## Screening crystals of three elements for a target longitudinal speed of sound

Which of 10 crystals of three elements has a longitudinal speed of sound of 3.986 km/s, within 0.200 km/s? I calculate the longitudinal speed of sound candidate by candidate with PBEsol+D3(BJ) in GPAW. From earlier calculations I already have the mean nearest-neighbour distance for every candidate:

| candidate | structure | mean nearest-neighbour distance (Å) |
|---|---|---|
| NaCdF3 | cubic perovskite | 2.3418 |
| GaBP2 | R3m | 2.0620 |
| GaInSe2 | P4/mmm | 2.7746 |
| Cd2SeS | P-4m2 | 2.5281 |
| CsSnAs | P6_3mc | 2.9532 |
| ZnCd3Te4 | P-43m | 2.6671 |
| B2SbAs | P-4m2 | 2.1187 |
| GaInN2 | P-4m2 | 2.0202 |
| B12AsP | R3m | 1.7603 |
| GaBP2 | P3m1 | 2.0675 |

I guide the choice by a trend seen in earlier results for crystals of three elements: those with a larger mean nearest-neighbour distance mostly have a lower longitudinal speed of sound. For the first candidate, GaInN2, the result is 6.339 km/s. The last value is too high. I continue with NaCdF3, whose mean nearest-neighbour distance of 2.3418 Å is larger, and get 4.830 km/s. The linear estimate points to a mean nearest-neighbour distance of about 2.5217 Å. I take Cd2SeS, whose mean nearest-neighbour distance of 2.5281 Å is nearest among the remaining ones, and get 3.894 km/s. That matches the target of 3.986 km/s within the tolerance, and I stop after three runs.